Question: what biaxial strain in the (001) plane gives Sr2CaMgCu4Sb4 (C2/m) a strain normal to the plane of -0.3 %, within 0.1 %? The runs below use PBEsol as implemented in the unnamed plane-wave code. Runs are available at -1, -0.5, +0.5 and +1 % and at no other settings.

The first run, at +1 %, gives -0.6 %. My current result is too low, and a crystal that is stretched in a plane usually gets thinner across it. I therefore chose +0.5 % and obtained -0.3 %. This run, at +0.5 % with -0.3 %, meets the target. I stop here after two runs.